**Sifting through crystals that contain magnesium in pursuit of a given formation energy**

Which of 11 crystals that contain magnesium has a formation energy of -1.0664 eV/atom, to within 0.0500 eV/atom? To find out, the formation energy is calculated for one candidate at a time with PBEsol in GPAW 26.7.0.

The mean nearest-neighbour distance of every candidate is known from earlier calculations and is listed here.

| candidate | structure | mean nearest-neighbour distance (Å) |
|---|---|---|
| MgTiSe3 | Cm | 2.51 |
| LiMgGa2Ge2 | P3m1 | 2.69 |
| Mg2Hg3Te5 | Imm2 | 2.80 |
| Mg2TiO4 | P-3m1 | 1.89 |
| MgSc4ZnSe8 | F-43m | 2.55 |
| Mg3PbSe2S2 | Cmmm | 2.68 |
| MgIn2Te4 | I-4 | 2.80 |
| LiMgPdSn | P-42m | 2.77 |
| Mg3SeS2 | I4/mmm | 2.58 |
| Mg4In2SbAs | P4/mmm | 3.05 |
| MgPb3Te2Se2 | P3m1 | 2.88 |

Looking at earlier results for crystals that contain magnesium, a larger mean nearest-neighbour distance generally comes with a higher formation energy. This trend, limited to crystals that contain magnesium, shapes the search.

First up is Mg4In2SbAs: its formation energy comes out at -0.1524 eV/atom. That is too high, so the next candidate should have a smaller mean nearest-neighbour distance: LiMgGa2Ge2, with 2.69 Å. It gives -0.1622 eV/atom. To bring the value down, the next choice has a smaller mean nearest-neighbour distance: MgTiSe3, at 2.51 Å, giving -1.0518 eV/atom. This is the crystal being sought, so the search ends here.